We ask at which share of Sc replaced by Al the lattice parameter b of Sc5InN6 (C2/m) reaches 3.00 Å within 0.01 Å, and answer this with PET-OMAD-S calculations in UPET. We compute this quantity only at 0, 20, 60, 80 and 100 %.

The search begins at 60 %, which yields 3.05 Å.

Being too high, this result needs a second run to indicate the direction. At 0 %, we obtain 3.19 Å.

The straight line through the two most recent points crosses the target at roughly 81 %. Running at 80 %, as close as the settings allow, gives 3.00 Å.

With this value inside the tolerance around the target of 3.00 Å, the search concludes.